Calculations with r2SCAN in VASP 6.6.1 are carried out at several values of the thickness of a film with (11-20) faces until the minimum direct gap of Cs2O (R-3m) lies within 0.002 eV of 1.111 eV. Runs can be performed only at 4.1, 6.2, 8.3 and 10.3 Å.

A first run at 4.1 Å gives 1.040 eV. The search began at the end of the range. That first value was too low. So the remaining settings all lie on one side. Next comes 6.2 Å, which gives 1.105 eV.

Further along in the same direction, at 8.3 Å, the result is 1.111 eV. The result meets the target within the tolerance, and the search stops here, after three runs.

For reference, the runs are set out below in the order in which they were made.

```
thickness (Å)  minimum direct gap (eV)
4.1                              1.040
6.2                              1.105
8.3                              1.111
```